This entry records the search for a crystal, among 15 crystals that contain aluminium, with a formation energy of −1.4105 eV/atom, within 0.0700 eV/atom. The formation energy is calculated with PBEsol in Quantum ESPRESSO 7.5, one candidate at a time. The table below gives the known mean atomic mass for every candidate.

\begin{tabular}{lrr}
\hline
candidate & structure & mean atomic mass (u) \\
\hline
Al3Ga3PN5 & P1 & 32.6 \\
Y2AlIn2N5 & R-3m & 50.4 \\
AlNi & CsCl type & 42.8 \\
Al2GaSb2As & Imm2 & 73.7 \\
Al5As4N & R3m & 44.9 \\
Al6Co2NiCuRh2 & Pmm2 & 50.7 \\
Li2MnAlO4 & Pmn2\_1 & 20.0 \\
Ti2AlC & P6\_3/mmc & 33.7 \\
AlGa2AsN2 & C222\_1 & 44.9 \\
Sc3Al4GaN8 & Cm & 26.5 \\
AlGaIn2Se6 & R3 & 80.0 \\
AlCo2AuO4 & C2/m & 50.7 \\
AlAuS3 & Cc & 64.0 \\
Sc2Al2InN5 & Imm2 & 32.9 \\
Al3GaPb2O8 & P1 & 49.5 \\
\hline
\end{tabular}

Earlier results for crystals that contain aluminium show that those with a higher mean atomic mass mostly have a higher formation energy. This trend guides the choice of the next candidate.

AlCo2AuO4 is taken as the starting candidate, and its formation energy is found to be −1.0639 eV/atom.

That is too high, so the next candidate has a lower mean atomic mass: AlNi, at 42.8 u. It gives −0.6599 eV/atom.

Contrary to expectation, AlNi gives a value further from the target. The mean atomic mass is evidently not the only factor, and the search proceeds. With the value too high, Sc3Al4GaN8 is chosen next for its lower mean atomic mass of 26.5 u. The calculation returns −1.4410 eV/atom.

The deviation from the target is within the tolerance, which identifies this crystal as the one sought.